Target: in-plane stress of Zr2TaMoC4 (C2/m) equal to −14.3 GPa (tolerance 2.0 GPa). Varied: biaxial strain in the (100) plane. Method: r2SCAN, VASP. Calculations are available only at -3, -1.5, +1.5 and +3 %.

At −1.5 %, the first calculation yields −9.1 GPa. Value so far: too high. Physically, more stretching needs more tensile stress. The search therefore moves to −3 %, with the result −19.2 GPa. The target −14.3 GPa is bracketed but not met. The results for −3 % and −1.5 %, two neighbouring settings, both miss the tolerance. −3 % is the closer of the two, with −19.2 GPa. A linear fit through both results meets −14.3 GPa at about −2.3 %.